# Finding the biaxial strain in the (0001) plane at which Ti2NbN3 (P-3m1) reaches a target density

Calculations with SevenNet-0 in SevenNet 0.13.0 are used to locate the biaxial strain in the (0001) plane at which Ti2NbN3 (P-3m1) has a density of 6.26 g/cm³, within 0.01 g/cm³. Calculations are available only at -1.2, 0, +1.2 and +2.4 %.

At 0 %, the starting point, the value is 6.30 g/cm³.

So far the value is too high. It is known that stretching a crystal usually lowers its density. The next run accordingly used +1.2 % and obtained 6.26 g/cm³. The value falls within the tolerance, which ends the search after two runs.